Finding the thickness of a film with (0001) faces at which VSi2 (P6_422) reaches a chosen density of states near the Fermi level

Using SIESTA and PBEsol, we look for the thickness of a film with (0001) faces at which the calculated density of states near the Fermi level of VSi2 (P6_422) equals 0.644 states/eV per atom, allowing a deviation of 0.003 states/eV per atom. The structures entering these calculations come from an earlier relaxation with PBE. Keep in mind that runs are available only at 4.2, 6.4, 8.5 and 10.6 Å, so the answer has to be one of these values.

The first calculation, at 6.4 Å, yields 0.729 states/eV per atom. The value lies above the target. Since one run does not show the direction, we try 8.5 Å next, which gives 0.645 states/eV per atom. The result is within the accepted tolerance, so we can stop.